A wanted volume per atom for W2MoSi6 (C222) by adjusting the strain along [100] under uniaxial stress

The question is which strain along [100] under uniaxial stress gives W2MoSi6 (C222) a volume per atom of 13.693 Å³, with a tolerance of 0.020 Å³. PBEsol calculations in VASP settle it. The choice is limited to 0, +1.5, +3 and +4.5 %, since calculations are possible at these settings and at no others.

Starting at 0 %, the result is 13.297 Å³. It is known that stretching a crystal usually gives it more volume. Because the current value is too low, the next run used +1.5 % and obtained 13.421 Å³. Drawing a straight line through the last two results puts the target near +4.8 %. The run at +4.5 %, the nearest setting, gives 13.680 Å³. Since the result is within the tolerance, the search ends.

The table below lists every run described above, in the order in which they were made.

```
strain (%)  volume per atom (Å³)
0                         13.297
1.5                       13.421
4.5                       13.680
```